We look for the share of Al replaced by In that gives AlN (zinc blende) a band gap of 4.56 eV, within 0.20 eV, using HSE06 calculations in VASP 6.6.1. The crystal structures were relaxed beforehand with r2SCAN, a different method from the one used for these values. You may choose from 0, 25, 50, 75 and 100 %, and no other settings are possible.

The first run, at 25 %, gives 3.76 eV. Next, to find out which way to move from a value that is too low, we run at 50 %: 2.27 eV. From a linear estimate based on the last two runs, the target lies near 12 %. The closest setting we can use is 0 %, giving 4.58 eV. That is close enough to 4.56 eV to lie within the tolerance, so the search stops after three runs.